**On the pressure required for a given lattice parameter c in Ni3PtSi4 (Pm)**

At which pressure does the lattice parameter c of Ni3PtSi4 (Pm) reach 5.691 Å, within 0.004 Å? This was determined by PET-OMat-S calculations in UPET. Calculations are available only at 0, 2.5, 5 and 7.5 GPa.

At 2.5 GPa, the initial calculation yields 5.744 Å.

The result up to this point is too high. Given that pressure usually shortens the lattice parameters, the setting 7.5 GPa is taken next, and it gives 5.691 Å. This agrees with the target of 5.691 Å within the tolerance, and the search ends after two runs.